The aim is to find a crystal among 14 films with (0001) faces whose ionisation energy is 5.1 eV, accurate to 0.2 eV. Candidates are run one at a time with PBEsol in GPAW. The table below lists the band gap for each candidate, taken from earlier calculations.

| candidate | crystal structure | film | band gap (eV) |
|---|---|---|---|
| SiO2(0001) | P3_221 | 5.4 Å | 3.47 |
| Ga2O3(0001) | R-3c | 6.7 Å | 3.14 |
| Sb(0001) | R-3m | 3.7 Å | 0.92 |
| Te(0001) | P3_121 | 5.9 Å | 0.51 |
| C(0001) | P6_3/mmc | 10.4 Å, H-capped | 2.43 |
| Si3H(0001) | – | 10 Å, H-capped, H at the surface | 0.76 |
| AlInTe3(0001) | R-3 | 19.5 Å | 0.15 |
| Al2S3(0001) | R-3c | 10.9 Å | 1.30 |
| Na3P(0001) | P6_3/mmc | 13.2 Å | 0.49 |
| Lu2O3(0001) | P-3m1 | 17.2 Å | 3.61 |
| Si5Se2O8(0001) | – | 9 Å, Se at the surface | 2.38 |
| Na3Bi(0001) | P6_3/mmc | 9.6 Å | 0.16 |
| Si5S2O8(0001) | – | 9 Å, S at the surface | 2.90 |
| Sc2O3(0001) | P-3m1 | 5.6 Å | 3.93 |

In earlier work on films with (0001) faces, the ionisation energy has generally been higher where the band gap is larger, so we pick candidates with that in mind.

For Sc2O3(0001), the first candidate, the calculated ionisation energy is 7.1 eV.

The result is too high. Choosing a smaller band gap, we take Si5Se2O8(0001), whose band gap is 2.38 eV, and get 6.5 eV.

Too high, then, so we look for a smaller band gap and pick Al2S3(0001) (1.30 eV). The result is 7.0 eV.

Against the rule of thumb, Al2S3(0001) ends up further from the target. The band gap is therefore only part of the picture, and the search continues. Since the value is too high, a crystal with a smaller band gap comes next. That is AlInTe3(0001), at 0.15 eV, and it yields 5.2 eV.

The result meets the target of 5.1 eV, so this is the crystal we wanted.